### Picking one of the crystals that contain germanium by its Young's modulus

We search 11 crystals that contain germanium for one with a Young's modulus of 236.77 GPa, give or take 8.00 GPa, running MACE-MPA-0 in MACE 0.3.16 for one candidate at a time. Earlier calculations supply the volume per atom of the candidates. They appear in the following table.

```
candidate            volume per atom (Å³)
HfCo6Si2Ge4 (P-6m2)                  12.9
Lu2Ge2O7 (Fd-3m)                     11.0
HfGeO4 (I4_1md)                      11.2
CoPdSiGe (Pm)                        14.0
PdPtGe2 (Pmc2_1)                     16.6
Mn6GePbC2 (P4/mmm)                   12.4
Si8GeSn2C5 (Cm)                      15.8
Ba2SiGeO6 (P2_1)                     17.3
Pd6SiGe2 (P-62m)                     15.1
Mn2AlGaGe2 (P4mm)                    14.9
Si2GeC3 (P3m1)                       11.1
```

Among crystals that contain germanium, a larger volume per atom mostly goes with a lower Young's modulus, according to earlier results. The search uses this to pick candidates.

Starting candidate Pd6SiGe2. Result: 136.86 GPa.

We need a higher value and turn to Mn6GePbC2, with a smaller volume per atom of 12.4 Å³. It returns 165.21 GPa.

That is too low, so we move to a crystal with a smaller volume per atom: Si2GeC3, at 11.1 Å³. It gives 337.11 GPa.

Linear estimate: a volume per atom of about 11.9 Å³. Nearest remaining candidate: HfGeO4 (11.2 Å³). Result: 238.29 GPa.

The result meets the target of 236.77 GPa, so this crystal is the answer.